To find the biaxial strain in the (001) plane at which the density of Mo4Te5S3 (Pm) is 7.63 g/cm³, within 0.02 g/cm³, I ran a series of calculations with PET-OMAD-S+D3(BJ) in UPET 0.3.1. The settings open to us are -1.5, 0, +1.5 and +3 %, and no other values can be run.

At 0 %, the first calculation came out at 7.47 g/cm³.
The value so far was too low, and since stretching a crystal usually lowers its density, the next setting had to lie on the side that corrects this. I chose -1.5 %, which gave 7.62 g/cm³.
Since this lies within the tolerance, the search was complete after two runs.